Finding the biaxial strain in the (010) plane that gives Ni4SiGe3 (Pm) a chosen density

We seek the biaxial strain in the (010) plane at which Ni4SiGe3 (Pm) has a density of 7.308 g/cm³, to within 0.005 g/cm³, and we use PBE in CP2K 2026.2 to find it. Our calculations admit no settings other than 0, +1, +2 and +3 %.

The search opens with a run at 0 %. It yields 7.399 g/cm³. The value so far is too high. Since stretching a crystal usually lowers its density, the next run moves to +2 %, which gives 7.330 g/cm³.

Drawing a straight line through the last two results, we expect the target at about +2.6 %. The nearest setting we can use is +3 %, which yields 7.307 g/cm³. This meets the target 7.308 g/cm³ within the tolerance and ends the search after three runs.